## Determination of the biaxial strain in the (0001) plane at which LaNi5 (P6/mmm) attains a prescribed density

For LaNi5 (P6/mmm), the biaxial strain in the (0001) plane is sought at which the density amounts to 8.818 g/cm³, with a tolerance of 0.010 g/cm³. Calculations with PBEsol in VASP 6.6.1 serve to find it. The settings open to calculation are restricted to -1, -0.5, 0, +0.5 and +1 %.

The search is begun at 0 %, where 8.761 g/cm³ is obtained.
Because the current result is too low and stretching a crystal usually lowers its density, the search proceeds to −0.5 %. The value found there is 8.817 g/cm³.
Since this falls within the tolerance, the search is complete, two runs having been made.